The aim is to find the biaxial strain in the (0001) plane that brings the density of NiRuBi2 (P-3m1) to 11.49 g/cm³ within 0.02 g/cm³, using PBE calculations performed in GPAW. The available runs are restricted to the settings -0.8, 0, +0.8 and +1.6 %.

The initial run is made at 0 % and gives 11.71 g/cm³. The last value was too high. Because stretching a crystal usually lowers its density, the search continued at +0.8 %, where the value is 11.60 g/cm³. A linear estimate from the last two runs places the target near +1.60 %. The closest setting available, +1.6 %, yields 11.50 g/cm³. With 11.50 g/cm³ at +1.6 %, the target of 11.49 g/cm³ is met. In total, three runs were needed.